The strain along [1-100] under uniaxial stress that gives Li2TaNbO6 (R-3) a chosen density

Runs with PBE in VASP determine the strain along [1-100] under uniaxial stress at which Li2TaNbO6 (R-3) has a density of 5.919 g/cm³, within 0.005 g/cm³. Runs are possible at -1.5, -0.75, 0, +0.75 and +1.5 % only.

The initial setting is 0 %, and the result is 5.870 g/cm³. The value so far is too low. Since stretching a crystal usually lowers its density, the search moves to −0.75 %, which gives 5.895 g/cm³. A linear estimate from the last two runs puts the target near −1.47 %. The run at −1.5 %, the closest setting available, gives 5.921 g/cm³. This result is close enough to 5.919 g/cm³, and the search ends after three runs.